Which share of As replaced by N brings the density of GaAs (zinc blende) to 6.10 g/cm³, within 0.04 g/cm³? r2SCAN calculations in VASP give the answer. The only available settings are 0, 25, 50, 75 and 100 %.

The search starts at 0 %, which gives 5.28 g/cm³.
The opening run took the outermost setting and fell short of the target. This leaves a single direction open. Moving to 25 % gives 5.53 g/cm³.
A straight line through the last two runs reaches the target at about 82 %. The nearest available setting, 75 %, gives 5.91 g/cm³.
Drawing a straight line through the last two results puts the target near 100 %. The closest available setting is 100 %, which gives 6.07 g/cm³.
This is within tolerance of the target, so the search ends.